## Al4GaInAs6 (C222): finding the biaxial strain in the (001) plane that gives the wanted density

I want to know at which biaxial strain in the (001) plane the density of Al4GaInAs6 (C222) reaches 4.444 g/cm³, within 0.008 g/cm³. I answer this with PET-MAD-S 1.6+D3(BJ) calculations in UPET. The available runs cover -1.2, 0, +1.2 and +2.4 % and nothing in between.

Starting at 0 %, I obtain 4.391 g/cm³.

With the value too low, I used what is known from physics: stretching a crystal usually lowers its density. That pointed me to −1.2 %, and the run gave 4.445 g/cm³.

That meets the target: at −1.2 % the value is 4.445 g/cm³, reached after two runs.

Between the runs, the interpolated setting for exactly 4.444 g/cm³ is about −1.18 %.